## Setting the lattice parameter a of Al3GaO6 (Cm) by varying the share of Al replaced by In

We search for the share of Al replaced by In at which the lattice parameter a of Al3GaO6 (Cm) equals 12.2595 Å within 0.0300 Å, using PBE in Quantum ESPRESSO. Runs can only be done at 0, 33.3, 66.7 and 100 %. Nothing in between is available.

We start at 66.7 % and obtain 12.3194 Å.

This is too high, and a single run does not show which way to go. A second run at 33.3 % gives 12.2515 Å.

That is close enough to the target of 12.2595 Å, so the search stops here after two runs.

For exactly 12.2595 Å, interpolation between the runs suggests about 37.2 %.